The aim of this search is to find which of 14 crystals of space group Pmm2 that contain antimony has a volume per atom of 25.51 Å³, within 0.50 Å³. The volume per atom is calculated with PBE in SIESTA 5.4.2 for one candidate at a time.

The known values of the mean atomic mass for the candidates are collected in the following table.

```
candidate    mean atomic mass (u)
InBSbP                      69.59
In3Ag3Sb2                  113.95
Al6Sb3As2P                  59.00
InNi6SnBiSb                 91.64
In2Ni6BiSb                  91.25
AlGaSbAs                    73.35
In4Sb3P                    106.94
La2Au3Sb                   165.08
AlGaSbP                     62.36
TiAlSb2O6                   41.44
Cu3SbP                      68.67
TiFeSb2O6                   44.32
Al6Sb3AsP2                  55.34
ScTiSb2O6                   43.23
```

Earlier results suggest a useful rule for crystals of space group Pmm2 that contain antimony: where the mean atomic mass is higher, the volume per atom is mostly larger as well. The search followed this rule in choosing candidates.

For In3Ag3Sb2, the first candidate, the volume per atom is 26.45 Å³. The value exceeds the target, and the search therefore moves to a lower mean atomic mass. For In4Sb3P, with a mean atomic mass of 106.94 u, the result is 34.04 Å³. For In4Sb3P, the value moved away from the target rather than towards it. The mean atomic mass therefore does not determine the outcome on its own, and the search goes on. With the result too high, AlGaSbP is chosen next for its lower mean atomic mass of 62.36 u. It gives 25.56 Å³. This crystal is therefore the one that was sought, found after three runs.